## GaN (zinc blende): share of Ga replaced by Al required for a given lattice parameter a

At which share of Ga replaced by Al does the lattice parameter a of GaN (zinc blende) come to 4.40 Å, within 0.01 Å? This is determined by calculations with PET-MAD-S 1.6 in UPET. The search is confined to 0, 37.5, 50, 75 and 100 %, since runs are possible at these settings only.

At 0 %, the first calculation yields 4.50 Å. With 50 %, the next run gives 4.44 Å. This follows from the first run, which used the outermost setting and returned a value that was too high, so only one side of the range was left to search. Fitting a straight line to the last two results puts the target near 83 %. A run at 75 %, the nearest available setting, yields 4.40 Å. This is within tolerance of the target, and the search ends.